## Tuning the Fermi velocity of Rh (fcc) through the strain along [110] under uniaxial stress

Which strain along [110] under uniaxial stress brings the Fermi velocity of Rh (fcc) to 6.135 ×10⁵ m/s, give or take 0.008 ×10⁵ m/s? Runs with PBEsol in SIESTA 5.4.2 settle it. The available runs cover -1, 0, +1 and +2 % and nothing in between.

The first run, at 0 %, gives 6.115 ×10⁵ m/s. That is too low, and a single run does not show which way to go, so a second run follows at +1 %. It gives 6.057 ×10⁵ m/s.

The last change was in the wrong direction. A run at -1 %, on the other side, yields 6.135 ×10⁵ m/s. With the target reached within the tolerance, no further runs are needed. In total the search took three runs.